Among 16 crystals of space group P4/mmm, a crystal with a volume per atom of 16.191 Å³ within 0.500 Å³ is sought. The candidates are calculated one after another with RPBE in SIESTA.

Known values of the mean atomic mass for the candidates are collected in the following table.

```
candidate  mean atomic mass (u)
RbLaZr2O6                  50.3
Sr2ZrTiO6                  41.0
Fe2CoPd                    69.3
K2TaNbO6                   44.8
RhW                       143.4
W2MoO9                     50.6
Fe2Ni9Pt                   69.6
BaGa4Ag3                   92.5
BaSrHf2O6                  67.8
SnPbSO2                    78.0
YPbPS                      89.8
Sb                        121.8
HfNbC2                     73.9
TiNbN2                     42.2
Cs2TaNbO6                  63.6
TaRhW2                    162.9
```

In earlier results for crystals of space group P4/mmm, crystals with a higher mean atomic mass were mostly found to have a larger volume per atom, and this was taken into account in choosing the next candidate. Calculation of RhW as the first candidate yields 15.145 Å³. To raise the result, a crystal with a higher mean atomic mass is selected: TaRhW2 (162.9 u). Its calculation yields 16.500 Å³. This crystal is therefore the one that was sought, and the search was concluded after two runs.